Which biaxial strain in the (110) plane gives KLiSe (P4/nmm) the minimum direct gap we want

So for KLiSe (P4/nmm), we're looking for the biaxial strain in the (110) plane where the minimum direct gap comes out at 2.362 eV, within 0.008 eV. The runs are LDA, done in PySCF. We didn't relax the structures in this step. They'd been relaxed with PBEsol before. Runs are possible at -0.75, 0, +0.75 and +1.5 %. That's the full list.

First run: 0 %. Result: 2.427 eV. That's too high. One run doesn't tell us which way to go. So we try +1.5 % next. It gives 2.304 eV. A linear estimate from the last two runs says about +0.79 %. Closest available is +0.75 %. It gives 2.365 eV. Close enough to 2.362 eV. We can stop.

This table collects the runs we just went through, in order.

| strain (%) | minimum direct gap (eV) |
|---|---|
| 0 | 2.427 |
| 1.5 | 2.304 |
| 0.75 | 2.365 |